This search looks for the thickness of a film with (100) faces that gives NaCuSe (P4/nmm) an electron affinity of 3.17 eV, allowing 0.01 eV. All runs are done in Quantum ESPRESSO 7.5 with PBEsol. Runs are possible only at the following settings: 4, 6, 8.1 and 10.1 Å.

The search starts at 4 Å, which gives 2.71 eV. The first run used the outermost setting and gave a value that is too low. Only settings on one side remain, so the next run uses 6 Å. It gives 3.15 eV. Continuing in the same direction, the next run is at 10.1 Å. It gives 3.44 eV. The target lies between the results at 6 Å and 10.1 Å, so the next run is at 8.1 Å, between them. It gives 3.17 eV. The result matches 3.17 eV within the tolerance. The search ends here.